MnGa2FeF10 (C2/m): adjusting biaxial strain in the (001) plane to reach a chosen strain normal to the plane

At which biaxial strain in the (001) plane does the strain normal to the plane of MnGa2FeF10 (C2/m) come to 2.1 %, within 0.3 %? We answer this with MACE-MPA-0 runs in MACE. The only settings we can calculate are -3, -1.5, +1.5 and +3 %.

Starting point −3 %. Result: 2.9 %. So far the value is too high, and a crystal that is stretched in a plane usually gets thinner across it. This points to −1.5 % as the next setting. It gives 1.5 %. The search ends here without a setting that fits. Results for −3 % and −1.5 % lie on either side of 2.1 %, and neither is close enough. Of the two, −1.5 % is closest, giving 1.5 %. Interpolating linearly between them gives about −2.1 %.